At which pressure does the lattice parameter a of Al2FeRu (P4/mmm) come to 2.9334 Å, within 0.0020 Å? This was determined from PBE calculations in GPAW. Only the settings 0, 2, 4 and 6 GPa are accessible in the present set of runs.

Starting from 0 GPa, we obtain 2.9565 Å.

At this stage the result was too high. It is known that pressure usually shortens the lattice parameters, so 4 GPa was chosen next, giving 2.9345 Å.

Since this result is within the tolerance, no further runs were needed. In total, the search took two runs.